**Finding the strain along [001] under uniaxial stress that gives Zr3HfO8 (P-4m2) a chosen minimum direct gap**

We want the strain along [001] under uniaxial stress at which Zr3HfO8 (P-4m2) has a minimum direct gap of 3.94 eV, give or take 0.01 eV, and find it with PBEsol in SIESTA. Any answer must be taken from the settings that can actually be run, which are -2.4, -1.6, -0.8 and 0 %.

We start at 0 %, which gives 3.98 eV.

The first setting tried sits at the edge of the range, and the result was too high. Only settings on one side are left to try. -0.8 % comes next and yields 3.96 eV.

Drawing a straight line through the last two results puts the target at roughly -1.60 %. We therefore run at -1.6 %, the closest setting available, and get 3.90 eV.

Since -1.6 % and -0.8 % are next to each other among the settings and the target of 3.94 eV lies between their results, there is nothing further to try. Neither is within the tolerance. The nearer result is 3.96 eV, for -0.8 %, and a straight line between the two reaches the target at about -1.07 %.

Summary of runs, earliest first:

```
strain (%)  minimum direct gap (eV)
0                              3.98
-0.8                           3.96
-1.6                           3.90
```